### Matching a wanted elastic constant C33 among crystals of space group P-6m2

Which of 10 crystals of space group P-6m2 has an elastic constant C33 of 155 GPa, within 9 GPa? We calculate the elastic constant C33 of one candidate at a time with PET-MAD-S 1.6 in UPET.

Earlier work has calculated the mean nearest-neighbour distance for all candidates. The table lists them.

| candidate | mean nearest-neighbour distance (Å) |
|---|---|
| MgHgSe2 | 2.621 |
| MgZr4GeC2 | 2.502 |
| BaInPt | 2.995 |
| TaW2CN2 | 2.202 |
| BeSiN2 | 1.681 |
| Pt4GeSn | 2.648 |
| BaAs | 2.987 |
| Li4InGe | 2.641 |
| Ti4ZnGeC2 | 2.275 |
| LiScSe2 | 2.647 |

Earlier results for crystals of space group P-6m2 show that those with a larger mean nearest-neighbour distance mostly have a lower elastic constant C33. This trend guides the choice of candidates.

We begin with Ti4ZnGeC2, which gives 227 GPa. To bring the value down, we try MgZr4GeC2, with a mean nearest-neighbour distance of 2.502 Å, which is larger. It returns 162 GPa. This is the crystal the search is after, found after two runs.